We looked for the pressure at which the minimum direct gap of MgCd2S3 (P6_3mc) comes to 1.52 eV, allowing a tolerance of 0.01 eV. Each run used LDA in CP2K. Calculations are available only at the following settings: 0, 1.5, 3, 4.5 and 6 GPa.

Starting from 0 GPa, the first result is 1.40 eV. The first run sat at one end of the available settings and its value came out too low. That leaves only the settings on one side, so the next run uses 3 GPa, which gives 1.52 eV. That is close enough to the target of 1.52 eV, and the search ends.